Calculations with PBE+D3(BJ) in VASP 6.6.1 show at which biaxial strain in the (0001) plane the strain normal to the plane of BaMg2Bi2 (P-3m1) comes to -2.106 %, within 0.200 %. Only the settings -3, -1.5, +1.5 and +3 % are available for runs.

We start at -1.5 %. The result is 1.015 %. A value that is too high calls for a change of setting. Since a crystal that is stretched in a plane usually gets thinner across it, the change went toward +1.5 %. This gave -1.039 %. A straight line through the last two runs reaches the target at about +3.1 %. The nearest available setting is +3 %. It gives -2.096 %. The result lies within the tolerance. No further runs are needed.